This search covers 15 crystals that contain sulfur. The target is a density of states near the Fermi level of 0.50 states/eV per atom, within 0.02 states/eV per atom. We run PBEsol in VASP for one candidate at a time. The table below shows the volume per atom for each candidate. These values come from earlier calculations.

| candidate | structure | volume per atom (Å³) |
|---|---|---|
| Nb2SeS | P-6m2 | 16.171 |
| Cu4TeSeS2 | P3m1 | 19.072 |
| CuGeTeS | R3m | 18.933 |
| CdHg3TeS3 | Pmm2 | 22.112 |
| BaCrTeS | Pmm2 | 27.607 |
| LuS | rock salt | 18.770 |
| Be3PbSe2S2 | R3m | 18.945 |
| KVCu3S4 | P-43m | 20.621 |
| Ir2CS | P6_3/mmc | 12.684 |
| Cd2Pb2TeSe2S | P4/mmm | 26.129 |
| ZrHfSnS6 | P3m1 | 20.890 |
| Zn2SeS | P4/mmm | 17.136 |
| LiCuAgS2 | I-4m2 | 15.575 |
| ZrHfTiS6 | P3m1 | 17.492 |
| CuS | rock salt | 13.892 |

Earlier results for crystals that contain sulfur show a pattern. Those with a larger volume per atom mostly have a lower density of states near the Fermi level. This guides our choice.

For LuS, the first candidate, the density of states near the Fermi level is 0.41 states/eV per atom.

The value is below the target. So the next crystal should have a smaller volume per atom. Zn2SeS has 17.136 Å³, and it gives 0.22 states/eV per atom.

The rule of thumb fails for Zn2SeS. Its result moved away from the target. So the volume per atom alone does not decide it. We go on. Since the value is too low, the next candidate is Ir2CS, with a smaller volume per atom of 12.684 Å³. Its result is 0.53 states/eV per atom.

From the last two points, a straight line suggests a volume per atom near 13.115 Å³. We take CuS, which has 13.892 Å³. The result is 0.50 states/eV per atom.

The search ends here, after four runs. This is the crystal we looked for.